Calculations with PBE in GPAW 26.7.0 determine the biaxial strain in the (001) plane at which Al3Co2CuRu2 (P2/m) has a density of states near the Fermi level of 0.984 states/eV per atom, to within 0.007 states/eV per atom. Runs are available only at -1.5, 0, +1.5 and +3 %.

Run 1 at 0 % yields 0.969 states/eV per atom. Since the value is too low and a single run gives no direction, the next run is at +3 %. Result: 1.047 states/eV per atom. The target lies between the results at 0 % and +3 %. Next run at +1.5 %, between the two: 1.003 states/eV per atom. Result: no suitable setting. The target, 0.984 states/eV per atom, is bracketed by 0 % and +1.5 %, which are adjacent among the available settings. Neither is within tolerance. The nearest value, 0.969 states/eV per atom, comes from 0 %. Interpolating linearly gives about +0.7 %.

Runs, in order of execution:

| strain (%) | DOS within 0.2 eV of the Fermi level (states/eV per atom) |
|---|---|
| 0 | 0.969 |
| 3 | 1.047 |
| 1.5 | 1.003 |